The density of states near the Fermi level of crystals of space group P3m1 and the selection of a candidate

Which of 11 crystals of space group P3m1 has a density of states near the Fermi level of 0.707 states/eV per atom, within 0.020 states/eV per atom, is settled here by calculating the candidates one after another with PBEsol in VASP.

Earlier calculations give the volume per atom of each candidate, as listed below.

<table>
<tr><th>candidate</th><th>volume per atom (Å³)</th></tr>
<tr><td>SiSn4C3</td><td>17.258</td></tr>
<tr><td>Co2Ni2PdPt</td><td>12.150</td></tr>
<tr><td>MgCdCu2O4</td><td>12.008</td></tr>
<tr><td>Ga2InBiP2</td><td>25.434</td></tr>
<tr><td>Ga3BiP2</td><td>23.593</td></tr>
<tr><td>TaNb2MoC2</td><td>13.356</td></tr>
<tr><td>TiTaN2</td><td>12.332</td></tr>
<tr><td>Al2InBSb4</td><td>27.643</td></tr>
<tr><td>CdSiCO</td><td>13.868</td></tr>
<tr><td>InNi3AgBi</td><td>15.269</td></tr>
<tr><td>Al3NiCu</td><td>13.962</td></tr>
</table>

Among crystals of space group P3m1, a larger volume per atom has mostly gone with a lower density of states near the Fermi level in earlier results, and the choice of candidates follows this.

1. The first candidate is Co2Ni2PdPt, with a density of states near the Fermi level of 1.196 states/eV per atom.
2. Next comes Ga3BiP2, chosen for its larger volume per atom of 23.593 Å³ because the last result was too high, and it yields 0.166 states/eV per atom.
3. From a straight line through the last two points, a volume per atom of about 17.583 Å³ should meet the target. The nearest candidate left is SiSn4C3, at 17.258 Å³, giving 0.326 states/eV per atom.
4. Since the value is too low, a crystal with a smaller volume per atom is chosen next. This is TiTaN2, with 12.332 Å³, and it gives 0.705 states/eV per atom.

This crystal is therefore the one that was sought.